This search looks for the share of Sr replaced by Li that brings the density of states near the Fermi level of Sr (bcc) to 1.292 states/eV per atom. A deviation of up to 0.040 states/eV per atom is accepted. All runs use PBEsol in VASP 6.6.1. The set of possible settings was limited to 0, 25, 50, 75 and 100 %.

At 50 %, the calculation yields 0.959 states/eV per atom. The value falls short of the target. A second run at 0 % is needed to find the direction. It yields 1.281 states/eV per atom. The tolerance is met, and the search stops after two runs.